A target band gap among crystals that contain tin

A band gap of 2.48 eV, within 0.10 eV, is wanted from one of 9 crystals that contain tin. Calculations with HSE06 in VASP 6.6.1 test the candidates one after another. All crystal structures had been relaxed with PBEsol before these calculations.

As a guide, here is the known mean atomic mass of every candidate.

```
candidate	structure	mean atomic mass (u)
CaSn3Pb2O9	P4mm	63.6
CsLaSn2O6	I-42m	60.5
BaTi2SnO6	Pmm2	44.8
HfSnSe4	I-4	102.2
Pt3SnTe8	C2/m	143.7
GeSnBi2Te5	Cm	138.6
CdSnBiP	R3m	117.8
SnPbTeSe	R3m	133.1
ZrHfSn2O6	P4/mmm	60.3
```

For crystals that contain tin, earlier results show that a higher mean atomic mass mostly goes with a smaller band gap. This guides the choice.

ZrHfSn2O6 is tried first. Its band gap is 2.69 eV.

We need to come down, so we choose CsLaSn2O6, whose mean atomic mass is higher, at 60.5 u. This gives 2.48 eV.

This crystal fits. No further candidate is needed.